# Screening crystals that contain scandium for a given elastic constant C33

Among 14 crystals that contain scandium, we look for one with an elastic constant C33 of 228 GPa, within 10 GPa. Each candidate is calculated in turn with PET-OMat-S in UPET 0.3.1. For each candidate, the formation energy is already known from previous calculations:

| candidate | structure | formation energy (eV/atom) |
|---|---|---|
| ScAl4BN6 | P3m1 | -1.224 |
| Sc3Al2GaN6 | P3m1 | -1.349 |
| Sc4AlGa3N8 | P3m1 | -1.177 |
| Sc2Ga8Cu | P4/mmm | -0.371 |
| Sc2CS | P3m1 | -0.897 |
| Sc3Al3Ga2Ir | P-62m | -0.780 |
| ScWC2 | P6_3/mmc | -0.468 |
| Sc2BiP | P6_3/mmc | -1.077 |
| ScMn2Sb2 | P-3m1 | -0.155 |
| Ba2ScAsC | P-6m2 | -0.062 |
| Sc4InN5 | I4/mmm | -1.501 |
| Sc3In2N5 | R-3m | -1.062 |
| Sc4C3 | R-3m | -0.381 |
| ScAlGaN3 | I4mm | -1.007 |

Earlier results for crystals that contain scandium show that those with a higher formation energy mostly have a lower elastic constant C33. This guides the choice among the candidates. Starting with Sc4InN5, we obtain an elastic constant C33 of 313 GPa. Too high. The next candidate should have a higher formation energy, so we take Sc4AlGa3N8 (-1.177 eV/atom). Its result is 228 GPa. The search stops here, since this crystal meets the requirement. It took two runs.